Here's the question: at which pressure does the lattice parameter c of Hf4CN3 (I4/mmm) reach 9.03 Å, to within 0.01 Å? We answer it with r2SCAN calculations in VASP 6.6.1. Here the choice is fixed in advance: a run is possible at 0, 4, 8, 12 and 16 GPa and at no other setting.

We start at 0 GPa and get 9.11 Å.

With the value too high, and given that pressure usually shortens the lattice parameters, the next setting to try is 4 GPa. It gives 9.07 Å.

From a linear estimate based on the last two runs, the target should be near 8.0 GPa, so the next run is at 8 GPa, the nearest available, giving 9.03 Å.

So we are within the tolerance of the target and can stop here.